At which pressure does the elastic constant C44 of Ag (fcc) reach 68.6 GPa, within 1.0 GPa? Calculations with PBEsol in Quantum ESPRESSO 7.5 answer this. Sampling is restricted to 0, 3, 6 and 9 GPa, with nothing in between.

At 3 GPa, the first run gives 61.5 GPa. Since the value is too low and a single run cannot tell the direction, 9 GPa is tried next, giving 74.4 GPa. A straight line through the last two runs reaches the target at about 6.3 GPa. The nearest available setting, 6 GPa, gives 68.1 GPa. This falls within the tolerance, so the search for 68.6 GPa ends with three runs.

All runs described above are listed below in the order in which they were made.

| pressure (GPa) | C44 (GPa) |
|---|---|
| 3 | 61.5 |
| 9 | 74.4 |
| 6 | 68.1 |